**Selecting from crystals of space group P3m1 by volume per atom**

Among 11 crystals of space group P3m1, we look for a volume per atom of 26.5 Å³ within 1.0 Å³, computing each candidate with PBE in VASP 6.6.1.

Each candidate comes with a known mean atomic mass, as listed here:

| candidate | mean atomic mass (u) |
|---|---|
| GaB2Sb3 | 76 |
| Ga5In3As8 | 81 |
| Ti2V3MoN6 | 36 |
| AlGa4InAs6 | 73 |
| Sc3In3B2N8 | 38 |
| ZrHgSbN | 107 |
| Ge4SnPb3 | 129 |
| CdHg2Te3 | 149 |
| Hf2AlCu | 112 |
| Pb2SbBr | 154 |
| Si3SnC4 | 31 |

Earlier results for crystals of space group P3m1 show that those with a higher mean atomic mass mostly have a larger volume per atom. This guides the choice of the next candidate.

For CdHg2Te3, the first candidate, we obtain a volume per atom of 36.7 Å³. To lower the result, we pick ZrHgSbN, whose mean atomic mass is lower at 107 u. The calculation gives 27.0 Å³. That is within the tolerance, so the search has found its crystal.